I used LDA in CP2K to find which of 11 crystals of space group P3m1 reaches a Debye temperature of 238.81 K. The tolerance was 10.00 K, and each run covered one candidate. Below is the mean atomic mass of each candidate, known before the search.

```json
[
  {"candidate": "CdHg2Te2S", "mean atomic mass (u)": 133},
  {"candidate": "InSbAsN", "mean atomic mass (u)": 81},
  {"candidate": "AlGaInP3", "mean atomic mass (u)": 51},
  {"candidate": "Ga3AsP2", "mean atomic mass (u)": 58},
  {"candidate": "InBAsN", "mean atomic mass (u)": 54},
  {"candidate": "Ga3SbAs2", "mean atomic mass (u)": 80},
  {"candidate": "Ge2SnTe3", "mean atomic mass (u)": 108},
  {"candidate": "GaInP2", "mean atomic mass (u)": 62},
  {"candidate": "ZnCdTe2", "mean atomic mass (u)": 108},
  {"candidate": "Al3AsPN", "mean atomic mass (u)": 33},
  {"candidate": "AlInSbAs", "mean atomic mass (u)": 85}
]
```

The choice was guided by earlier results for crystals of space group P3m1. In those, a higher mean atomic mass mostly came with a lower Debye temperature.

The search began with InBAsN. That gives 458.63 K. That is too high. So the next candidate has a higher mean atomic mass: Ge2SnTe3, at 108 u. It gives 237.07 K. That matches the target of 238.81 K. The search ends with this crystal, after two runs.